### Screening crystals of space group Cm by formation energy

One at a time, candidates from 10 crystals of space group Cm are calculated with revPBE in GPAW until one shows a formation energy of -0.47 eV/atom, within 0.01 eV/atom.

Earlier calculations give the volume per atom of each candidate, as listed below.

```
candidate	volume per atom (Å³)
AlIn3N4	14.764
Ga8As7P	24.103
Al2Ga6As7P	23.980
Al5Ga3As7P	23.792
AlGaIn4As2P4	25.904
AlIn2AsP2	25.790
Al6Ga2As7P	23.732
GaIn2AsP2	26.038
Al8As7P	23.608
HfCd2SiO6	11.690
```

Among crystals of space group Cm, a larger volume per atom has mostly gone together with a higher formation energy in earlier results, and the choice of candidates follows this trend.

The first candidate is AlGaIn4As2P4, whose formation energy comes out as -0.33 eV/atom. Since the value is too high, Ga8As7P is chosen next for its smaller volume per atom of 24.103 Å³. It yields -0.37 eV/atom. This is too high, so a crystal with a smaller volume per atom comes next: Al8As7P, with a volume per atom of 23.608 Å³. It gives -0.51 eV/atom. Since the value is too low, Al2Ga6As7P is chosen next for its larger volume per atom of 23.980 Å³. It yields -0.40 eV/atom. The result is too high. The next candidate therefore has a smaller volume per atom: Al6Ga2As7P, at 23.732 Å³, which gives -0.47 eV/atom. The value matches -0.47 eV/atom within the tolerance, so this is the crystal sought.